Dependence of the Drude plasma energy of Nb (bcc) on biaxial strain in the (001) plane, with a search for a set value

For Nb (bcc), the biaxial strain in the (001) plane is sought at which the Drude plasma energy comes to 8.82 eV, with a tolerance of 0.03 eV. Each run uses AM05 as implemented in SIESTA. Geometries were taken from a prior relaxation with r2SCAN. The available runs are restricted to the settings -3, -1.5, 0, +1.5 and +3 %.

The first run, at -1.5 %, gives 9.28 eV. The value is too high, but one run alone does not indicate the direction of change, so a second run follows at 0 %, giving 9.17 eV. Drawing a straight line through the two most recent results gives about +4.8 % for the target. The run at +3 %, the nearest available setting, gives 8.82 eV. This lies within the tolerance, and the search is complete after three runs.